For ZrNbCN (P4mm), the biaxial strain in the (001) plane is sought at which the density comes to 8.0 g/cm³, with a tolerance of 0.1 g/cm³. Each run is a PET-OMAD-S calculation in UPET 0.3.1. Calculations are available only at -3, -1.5, 0, +1.5 and +3 %.

At 0 %, the starting point, the value is 7.6 g/cm³. So far the value is too low. It is known that stretching a crystal usually lowers its density. The next run accordingly used -1.5 % and obtained 7.8 g/cm³.

A straight line through the last two runs reaches the target at about -3.0 %. The nearest available setting is -3 %, which gives 8.0 g/cm³. This lies within the tolerance, and the search ends after three runs.